Matching a target maximum zone-centre phonon frequency without LO shift within a set of crystals of two elements

Among 13 crystals of two elements, one with a maximum zone-centre phonon frequency without LO shift of 704.4 cm⁻¹ ± 20.0 cm⁻¹ is sought. Each candidate is calculated in turn, using SevenNet-0 in SevenNet. Mean nearest-neighbour distance from earlier calculations, by candidate:

```
candidate           mean nearest-neighbour distance (Å)
La3Au4 (R-3)                                     3.0665
ZrO2 (P4_2/mnm)                                  2.1302
VAg3 (Cu3Au type)                                2.8998
ZrN (rock salt)                                  2.3079
Cu3Pt (Cu3Au type)                               2.6295
Li3As (P6/mmm)                                   2.5373
SiGe (P3m1)                                      2.4074
SiGe (zinc blende)                               2.4234
Ni3Sb (Cu3Au type)                               2.6331
HfO2 (fluorite)                                  2.1975
CaSi (Cmcm)                                      2.7688
CuAg (WC type)                                   2.7466
NbRu (CsCl type)                                 2.7599
```

The choice relies on earlier results for crystals of two elements: where the mean nearest-neighbour distance is larger, the maximum zone-centre phonon frequency without LO shift is mostly lower.

ZrN is calculated first: 333.8 cm⁻¹.

The value is too low. ZrO2, with a smaller mean nearest-neighbour distance of 2.1302 Å, comes next and gives 715.1 cm⁻¹.

This crystal is the one sought. Search complete.